### Searching crystals of three elements for a wanted effective hole mass

The question here is which of 14 crystals of three elements reaches an effective hole mass of 1.392 mₑ, give or take 0.080 mₑ. We calculated the effective hole mass one candidate at a time, using SCAN in VASP. The structures we used were relaxed beforehand with a different method, PBE.

Here are the band gaps of all the candidates, as found in earlier calculations.

```
candidate,structure,band gap (eV)
YGaN2,Pmc2_1,1.47
Hf2Si3C5,R3m,1.06
CaV2O6,C2/m,2.97
Al5Sb4P,R3m,0.50
Ta3SbO10,Pm,1.43
ZnSiN2,P3m1,0.94
YSc2N3,P-3m1,0.37
LiZnN,P-43m,1.08
YNbO4,P-4m2,2.06
YNbO4,P2/c,3.77
ScAlSb2,R3m,1.06
BaTiO3,R3m,2.96
PbBrF,P4/nmm,2.92
Li2PdH4,I4/mmm,1.65
```

For crystals of three elements, a larger band gap usually goes along with a larger effective hole mass, based on earlier results. This helped us choose the next candidate.

For YNbO4 (P2/c), our first candidate, we get an effective hole mass of 1.775 mₑ. Since this is too high, the next candidate should have a smaller band gap. We chose BaTiO3 (2.96 eV) and got 1.570 mₑ. The linear estimate from the last two results is a band gap of about 2.26 eV. We chose YNbO4 (P-4m2), the nearest of those left at 2.06 eV, and got 1.451 mₑ. That is close enough, so this is the one.